### Ionisation energy across films that contain gallium: locating a match

One candidate at a time, r2SCAN+D3(BJ) calculations in GPAW give the ionisation energy of 14 films that contain gallium until one reaches 5.18 eV, within 0.02 eV. These calculations used structures already relaxed with PBEsol.

The band gap of every candidate is known from earlier calculations and listed below.

```
candidate             crystal structure                    film  band gap (eV)
Al2Ga2In2Sb3As3(100)                  –  8 Å, Sb at the surface          0.567
AlGa4As5(100)                      Imm2                   8.1 Å          1.340
Al2Ga2In2As3P3(100)                   –   8 Å, P at the surface          1.364
GaAgTe2(110)                      I-42d                  11.1 Å          1.577
AlGa2As3(11-20)                    P3m1                   4.0 Å          1.977
GaCuSe2(110)                      I-42d                   7.9 Å          1.445
GaAlP2(11-20)                       R3m                   7.7 Å          1.605
Ga5As3P2(100)                      Imm2                   7.9 Å          1.361
AlGaInN3(100)                      P2_1                   9.8 Å          1.786
AlGaInAs3(100)                        –  8 Å, As at the surface          1.257
GaIn2AsP2(100)                     Imm2                   8.2 Å          1.437
Ga3As2P(10-10)                   P6_3mc                  10.2 Å          1.298
GaInP2(100)                      Pmn2_1                  10.0 Å          1.346
Al2GaAs3(100)                     I-4m2                   8.0 Å          1.386
```

Among films that contain gallium, those with a larger band gap mostly have a higher ionisation energy, according to earlier results. The choice follows that. Starting with GaAgTe2(110) gives 5.43 eV. Above target, so AlGa4As5(100) is chosen for its smaller band gap of 1.340 eV. It yields 5.33 eV. To bring the value down, the next candidate has a smaller band gap: Ga3As2P(10-10) (1.298 eV). It returns 5.18 eV. Ga3As2P(10-10) meets the target with 5.18 eV, after three runs.